Among 10 crystals that contain silicon, which has an effective hole mass of 1.26 mₑ, within 0.06 mₑ? To find out, we calculated the effective hole mass of one candidate at a time with LDA in SIESTA.

Earlier calculations give the band gap of every candidate. These values are collected in the table below.

```
candidate         structure  band gap (eV)
Li2SiO3              Cmc2_1            5.4
Zr3Si4SnS2O14            Pm            1.5
ZrSi4Sn3S2O14            Pm            0.9
HfPtSi         half-Heusler            1.4
Si6GeSnO16             C2/m            3.4
Mg4HfSiO8             F-43m            4.4
HfSiO4                 Cmmm            1.7
ZnSiN2                 R-3m            2.5
Ti2PdPtSiGe            Pmm2            0.8
HfSiO4                 P321            4.9
```

In earlier results for crystals that contain silicon, the band gap and the effective hole mass mostly rise together, so that a larger band gap goes with a larger effective hole mass. We use this to pick candidates.

The first candidate is ZnSiN2, whose effective hole mass comes out as 0.66 mₑ. This is below the target, so we turned to Mg4HfSiO8, whose band gap of 4.4 eV is larger. Its result is 2.47 mₑ. A linear estimate from the last two results places the target near a band gap of 3.1 eV. The closest remaining candidate is Si6GeSnO16, at 3.4 eV, which gives 1.25 mₑ. The search is complete: this is the crystal being looked for.